**Setting the shear strain between [100] and [001] to hit a target band gap for Si9Ge (Imm2)**

The question was which shear strain between [100] and [001] brings the band gap of Si9Ge (Imm2) to 0.08 eV, give or take 0.03 eV. I answered it with PBEsol runs in VASP 6.6.1. Keep in mind that the settings are limited to 0, +2.25, +4.5 and +6.75 %.

I started at 0 %. That gave 0.41 eV. The first run used a setting at one end of the range, and its value was too high. So only settings on one side are left. Next I tried +2.25 %. It gives 0.29 eV.

From the last two runs, a linear estimate gives roughly +6.2 %. So I ran +6.75 %, the nearest setting. That gave 0.00 eV. A linear estimate from the last two runs puts the target near +5.5 %. I used +4.5 %, the closest setting available. The result was 0.15 eV. The search ends without a match. The target of 0.08 eV lies between the results for +4.5 % and +6.75 %, which are neighbouring settings. Both miss the tolerance. +4.5 % comes closest, with 0.15 eV. A line between the two points gives about +5.5 %.